### Selection of a crystal by formation energy among crystals of space group P31m that contain sulfur

Target: a formation energy of -1.02 eV/atom, within 0.02 eV/atom. Candidates: 8 crystals of space group P31m that contain sulfur. Method: PBEsol in the unnamed code, one candidate per run. The mean atomic mass of each candidate is already known and is listed below.

| candidate | mean atomic mass (u) |
|---|---|
| Hg6Te3SeS2 | 144.1 |
| ZnCd5SeS5 | 72.2 |
| Zn2CdSn3Se3S3 | 77.7 |
| Cd6Te3Se2S | 103.9 |
| Cd6SeS5 | 76.1 |
| Cd6Te3SeS2 | 100.0 |
| Zn6Te3SeS2 | 76.5 |
| Ca3Zn2CdSe3S3 | 58.0 |

The selection uses a trend from earlier results for crystals of space group P31m that contain sulfur: where the mean atomic mass is higher, the formation energy is mostly higher. The search starts with Hg6Te3SeS2, which gives -0.14 eV/atom. Since the value is above the target, ZnCd5SeS5 is chosen next for its lower mean atomic mass of 72.2 u. It yields -0.65 eV/atom. Too high. Moving to a lower mean atomic mass, the next run is Ca3Zn2CdSe3S3 (mean atomic mass 58.0 u), with a result of -1.23 eV/atom. Search status: closed, no match. Expected mean atomic mass of the wanted crystal: 58.0 u to 72.2 u, as inferred from the completed runs and the search rule. Untried candidates in this interval: none. Closest result: Ca3Zn2CdSe3S3, with -1.23 eV/atom.